Ga4InN5 (R3m): finding the shear strain between [11-20] and [1-100] that gives the wanted minimum direct gap

We want the minimum direct gap of Ga4InN5 (R3m) to be 0.39 eV, give or take 0.01 eV. The setting we change is the shear strain between [11-20] and [1-100]. Each run is a PBE calculation in VASP 6.6.1. The calculations can be done at 0, +1.5, +3 and +4.5 %. No other settings are available.

We start at 0 %. The result is 0.52 eV. Since the first setting was at the end of the list and gave a value that is too high, the remaining settings all lie on one side. We take +3 %. The result is 0.43 eV. Draw a straight line through the last two results. It hits the target near +4.3 %. We run at +4.5 %, the closest setting we have, and get 0.39 eV. This is close enough to the target of 0.39 eV, and we stop after three runs.

Below is a list of every run just described, kept in the order they were carried out.

| strain (%) | minimum direct gap (eV) |
|---|---|
| 0 | 0.52 |
| 3 | 0.43 |
| 4.5 | 0.39 |